Sought here is the share of Y replaced by In that gives Y2AsBr3 (P4/mmm) a density of 4.87 g/cm³ within 0.02 g/cm³. The values come from WC in SIESTA. Runs are possible only at 0, 25, 50, 75 and 100 %.

First run: 50 %, giving 4.72 g/cm³. One point cannot show which way raises the value, so a second run is made at 25 %: 4.64 g/cm³.

Following a straight line through the last two runs leads to about 97 %. At 100 %, nearest to that, the result is 5.08 g/cm³. By a linear estimate, the target lies at about 64 %. Running at the nearest setting, 75 %, yields 4.87 g/cm³. The target of 4.87 g/cm³ is met within the tolerance, and the search is complete after four runs.